Here the pressure is varied until the lattice parameter a of Ir (fcc) comes to 3.830 Å, allowing 0.003 Å either way. Each run is an r2SCAN calculation in GPAW. Of all the settings one might want, only 0, 5, 10 and 20 GPa can actually be computed.

I started at 20 GPa, which gives 3.784 Å.

Here it helps to recall that pressure usually shortens the lattice parameters. The value is currently too low, so the next run uses 5 GPa and gives 3.830 Å.

So 5 GPa does the job, giving 3.830 Å. That took two runs altogether.